# A target volume per atom among crystals that contain cobalt

Goal: a volume per atom of 14.5 Å³ (tolerance 0.2 Å³) among 11 crystals that contain cobalt. Method: PBE in VASP, one candidate per run.

Below, each candidate is shown with its mean atomic mass, known in advance.

| candidate | structure | mean atomic mass (u) |
|---|---|---|
| ZrInCoAu | P4mm | 115 |
| Y3Co13C2 | P6/mmm | 59 |
| Y3Cr6Co7C2 | P6/mmm | 56 |
| CoNiSiGe | P2_1/m | 55 |
| PrIn2Co6Cu3 | P6_3/mmc | 76 |
| YCo4P12 | Im-3 | 41 |
| BaCo4Cu5Ge4 | I4/mcm | 70 |
| HfVCo4Si4 | Cmmm | 58 |
| TiCoRuW | P4mm | 98 |
| Dy3Co2Si2 | Pbcm | 95 |
| Tm2Co17B3 | R-3m | 62 |

Earlier results for crystals that contain cobalt link the two properties: a higher mean atomic mass mostly means a larger volume per atom. I pick the candidate accordingly.

I began with CoNiSiGe, whose volume per atom I calculated as 12.8 Å³. To bring the value up, I picked PrIn2Co6Cu3, with a higher mean atomic mass (76 u), and got 14.6 Å³. This crystal is the one I was looking for.